The search covers 9 crystals that contain aluminium. The target is a formation energy of -0.7766 eV/atom with a tolerance of 0.0200 eV/atom, and each candidate is calculated singly with MS2 in GPAW.

The starting point is the mean nearest-neighbour distance of each candidate, taken from earlier calculations. The table lists them.

```
candidate,structure,mean nearest-neighbour distance (Å)
Al3As2P,P3m1,2.41
AlCuNF,P3m1,1.84
GaAlSb2,P3m1,2.65
Al2CdTe4,I-4,2.66
V3Al,Fm-3m,2.61
AlSb,wurtzite,2.67
GaAlP2,R3m,2.37
Al4SeCN2,I-42m,2.00
AlGaSbP,P3m1,2.45
```

Earlier work on crystals that contain aluminium links the mean nearest-neighbour distance to the formation energy. Where the mean nearest-neighbour distance is larger, the formation energy is mostly higher as well. This guides the selection. The calculation begins with GaAlSb2 and yields -0.1777 eV/atom. Too high a value calls for a smaller mean nearest-neighbour distance. The candidate Al4SeCN2, with 2.00 Å, is calculated next and gives -0.7884 eV/atom. This is the crystal that was looked for. No further candidate needs to be examined.